## Selecting among crystals of two elements by electronic permittivity

There are 11 crystals of two elements to choose from. We look for one with an electronic permittivity of 2.088, within 0.100, calculating one candidate at a time with LDA in Quantum ESPRESSO 7.5. The calculations start from structures relaxed with another method, r2SCAN. The following table gives the band gap of the candidates. The values come from earlier calculations.

```
candidate          band gap (eV)
AlP (zinc blende)          1.463
MgO (wurtzite)             3.470
LiCl (rock salt)           6.112
LiF (rock salt)            9.068
LiO (P6_3/mmc)             2.111
Nb2O5 (C2/m)               2.556
Y2O3 (P-3m1)               4.069
Mg2C3 (Pnnm)               1.590
BeO (wurtzite)             7.660
BaO2 (I4/mmm)              2.045
ZnO2 (Pa-3)                2.194
```

Among crystals of two elements, a larger band gap has in earlier results mostly gone together with a lower electronic permittivity. The search draws on this tendency.

The first candidate is ZnO2. Its electronic permittivity comes out as 4.232. Since the value is too high, the next candidate should have a larger band gap. For Y2O3 (4.069 eV), the result is 4.474. For Y2O3, the value moved the wrong way. So the band gap does not decide the matter alone. The search proceeds. Since the value is too high, the next candidate should have a larger band gap. For BeO (7.660 eV), the result is 3.116. The value lies above the target. A larger band gap is called for, and LiF, at 9.068 eV, gives 2.094. The result falls within the tolerance around the target. This crystal is therefore the one looked for, found after four runs.